Exercise: screening crystals of three elements by maximum zone-centre phonon frequency without LO shift

The task is to find, among 12 crystals of three elements, one whose maximum zone-centre phonon frequency without LO shift is 753 cm⁻¹ to within 20 cm⁻¹. Each candidate is calculated in turn with PBE in the unnamed code.

From earlier calculations we already know the bulk modulus of every candidate. These values are collected in the following table.

```
candidate,structure,bulk modulus (GPa)
TaNbN2,P-3m1,317
MoSiC2,P6_3mc,211
LiBiTe2,R-3m,30
In6SbAs5,Pm,46
ZrTaN2,P-6m2,287
Hf3Si3N8,P-6,159
AgAuPd2,C2/m,141
GeSn4C3,P-43m,90
Li4CdP2,R-3m,34
Mg2TeSe,P-6m2,52
TaSiC2,P-4m2,193
Al5InN6,P31m,180
```

Among crystals of three elements, a higher bulk modulus mostly goes with a higher maximum zone-centre phonon frequency without LO shift, according to earlier results. This helps us choose the next candidate.

We start with TaSiC2. The calculation gives 693 cm⁻¹. This is too low, so we turn to a crystal with a higher bulk modulus: MoSiC2, with 211 GPa. It gives 760 cm⁻¹. The result fits the target of 753 cm⁻¹, so this is the crystal we wanted. In all, the search took two runs.